The lattice parameter a of Sc2GeTe2Se2 (I-4m2) depends on the share of Sc replaced by Sb. We look for the share of Sc replaced by Sb at which it equals 8.15 Å, within 0.02 Å. All runs use PET-OMat-S in UPET. The calculations are limited to the settings 0, 25, 50, 75 and 100 %.

At 100 %, the calculation gives 8.40 Å. The first setting lies at the end of the range. Its value is too high. So the search continues on the one side that is left, with 50 %. This gives 8.20 Å. That step was in the right direction, but too short. The next run is at 0 %. It yields 8.04 Å. We draw a straight line through the last two results. It meets the target near 34 %. We run at 25 %, the closest setting, and get 8.12 Å. Look at the neighbouring settings 25 % and 50 %. Their results bracket 8.15 Å. Both miss the tolerance. The best available choice is 25 %, at 8.12 Å. Interpolating linearly gives an estimate of about 34 %.